Among 12 crystals of space group R-3m that contain nitrogen, one with a band gap of 1.46 eV, within 0.20 eV, is sought. Calculations with mBJ in VASP are run one candidate at a time. Relaxation of the structures was done earlier, with r2SCAN.

For each candidate, the known mean atomic mass is shown in the table.

```
candidate  mean atomic mass (u)
TaCuN2                     68.1
Y2ScGaN4                   43.6
NaN3                       16.3
LiTaN2                     54.0
KN3                        20.3
Sc3AlN4                    27.2
ScInN2                     46.9
Si5GeN8                    23.2
LiN3                       12.2
TaAgN2                     79.2
Si5PbN8                    32.8
HfSi5N8                    30.8
```

We choose candidates using a trend in earlier results for crystals of space group R-3m that contain nitrogen. In these, the band gap is mostly smaller when the mean atomic mass is higher.

1. The search begins with HfSi5N8. Its band gap is 3.15 eV.
2. The value exceeds the target. LiTaN2, whose mean atomic mass is higher at 54.0 u, is calculated next. It gives 2.31 eV.
3. A straight line through the last two results puts the target at a mean atomic mass of about 77.5 u. Of the candidates left, TaAgN2 comes nearest, with 79.2 u. It gives 1.62 eV.

The value fits the target within the tolerance. The search ends after three runs.